Selection of crystals of space group R3m that contain sulfur by effective electron mass

Calculations with PBEsol+D3(BJ) in SIESTA are made, one candidate after another, to find which of 8 crystals of space group R3m that contain sulfur reaches an effective electron mass of 0.422 mₑ within 0.010 mₑ.

Previous calculations have established the minimum direct gap of all candidates. The values are collected in the table that follows.

| candidate | minimum direct gap (eV) |
|---|---|
| Zn5Se2S3 | 1.8 |
| Mg3BeHg3S7 | 0.7 |
| Al2SeS | 2.4 |
| Zn7Se3S4 | 1.7 |
| Mg4CdTeS4 | 0.7 |
| MgCd3Se2S2 | 1.0 |
| In2SeS | 0.5 |
| GaS | 1.7 |

Earlier results for crystals of space group R3m that contain sulfur show that those with a larger minimum direct gap mostly have a larger effective electron mass. This guides the choice of candidates. Zn7Se3S4 is calculated first and gives 0.145 mₑ. The value lies below the target. The search therefore turns to Al2SeS, whose minimum direct gap of 2.4 eV is larger, and obtains 0.418 mₑ. Its value lies within the tolerance, and this crystal is accordingly the one that was sought. The search required two runs.